Which crystal, of 13 films that contain platinum, reaches a density of states near the Fermi level of 1.349 states/eV per atom, within 0.040 states/eV per atom? Candidates are calculated singly with r2SCAN in the unnamed plane-wave code.

Earlier calculations give the mean nearest-neighbour distance of each candidate:

```
candidate,crystal structure,film,mean nearest-neighbour distance (Å)
BaPt4Si4(100),I4/m,12.7 Å,2.47
YGaPt2(10-10),P6_3/mmc,11.3 Å,2.64
Pd5PtSi3(010),Amm2,22.2 Å,2.43
GdPt3(111),Cu3Au type,7.1 Å,2.87
Ni4PtSi5(001),–,"14 Å, Pt at the surface",2.28
PdPtGe2(100),Pmn2_1,3.7 Å,2.52
InPt3(311),Cu3Au type,3.6 Å,2.65
PdPt2(110),I4/mmm,5.9 Å,2.72
Al3InPt2(311),–,"7 Å, In at the surface",2.51
Ni4PdPt2(11-20),R3m,5.3 Å,2.46
SrPt2Si(11-20),P6_222,10.3 Å,2.50
Al2Cu2Pt(001),C2/m,13.4 Å,2.49
TiPtSi2(010),Pmc2_1,9.4 Å,2.40
```

Among films that contain platinum, a larger mean nearest-neighbour distance has mostly gone with a higher density of states near the Fermi level in earlier results. The choice follows this trend.

The first candidate is BaPt4Si4(100), with a density of states near the Fermi level of 0.329 states/eV per atom. Since the value is too low, PdPt2(110) is tried next for its larger mean nearest-neighbour distance of 2.72 Å. It gives 1.838 states/eV per atom. A straight line through the last two results puts the target at a mean nearest-neighbour distance of about 2.64 Å. YGaPt2(10-10) comes nearest among those left, at 2.64 Å, and gives 0.464 states/eV per atom. The last two results, joined by a straight line, reach the target at a mean nearest-neighbour distance of about 2.69 Å. Of those left, InPt3(311) (2.65 Å) is closest. It gives 0.663 states/eV per atom. The search stops here. Judging by the results and the rule that guided the search, a crystal with 1.349 states/eV per atom should have a mean nearest-neighbour distance from 2.65 Å to 2.72 Å. No candidate still untried has a mean nearest-neighbour distance in that window. The closest was PdPt2(110), with 1.838 states/eV per atom.